Using MACE and MACE-MPA-0, we sought the strain along [11-20] under uniaxial stress at which the volume per atom of MgSnSeC (R3m) comes to 21.98 Å³, with a tolerance of 0.02 Å³. The calculations are limited to -2.4, -1.6, -0.8 and 0 %.

First result: 21.73 Å³, at -2.4 %. -1.6 % is run next, because the value is too low and stretching a crystal usually gives it more volume. It gives 21.83 Å³.

Still short of the target after the last step, we go further to -0.8 %, which yields 21.92 Å³. A linear estimate from the last two runs puts the target at about -0.27 %, so we run the closest setting, 0 %, and get 22.02 Å³. Neither -0.8 % nor 0 %, which are neighbours among the available settings, gives a result within tolerance, although 21.98 Å³ lies between the two. The nearest result is 22.02 Å³, from 0 %. Interpolating linearly gives about -0.32 %.